Screening crystals of space group C2/m for a given band gap

A band gap of 3.3 eV, within 0.1 eV, is sought among 8 crystals of space group C2/m. Candidates are calculated one after another with revPBE+D3(BJ) in VASP. All structures were first relaxed with PBEsol. The values were then calculated on these structures. For all candidates, the mean atomic mass is known in advance. The values are as follows.

```
candidate,mean atomic mass (u)
Li2MgGeO4,22
Al5Cu3Ag2,54
Na2MgGeO4,26
GaInO3,47
Ga2O3,37
Li2Au5,143
AlCu,45
NaLiMgGeO4,24
```

Among crystals of space group C2/m, a higher mean atomic mass mostly goes with a smaller band gap, according to earlier results. The search made use of this. The first calculation, for GaInO3, gives 1.8 eV. This lies below the target. A lower mean atomic mass is needed. Li2MgGeO4 has 22 u and gives 3.6 eV. From the last two results, a linear estimate gives a mean atomic mass of about 26 u. The next candidate is Na2MgGeO4, with 26 u. It gives 3.0 eV. The result is below the target. So the next candidate has a lower mean atomic mass: NaLiMgGeO4, at 24 u. It gives 3.3 eV. This crystal is therefore the one sought.